For SnS2 (R-3m), the density is to reach 4.24 g/cm³, within 0.01 g/cm³. The strain along [1-100] under uniaxial stress needed for this is found with HSE06+D3 calculations in VASP 6.6.1. Values can be obtained at -2.4, -1.2, 0, +1.2 and +2.4 %, but not in between.

Starting at 0 %, the value is 4.27 g/cm³. The next run uses +2.4 % and gives 4.22 g/cm³. This choice follows from the last result, which was too high, and from the fact that stretching a crystal usually lowers its density.

A linear estimate from the last two runs puts the target near +1.4 %. The closest available setting is +1.2 %, which gives 4.24 g/cm³. With this, the target is reached. Three runs were needed in total.

The following table gives every run in this section, in the order in which it was carried out.

| strain (%) | density (g/cm³) |
|---|---|
| 0 | 4.27 |
| 2.4 | 4.22 |
| 1.2 | 4.24 |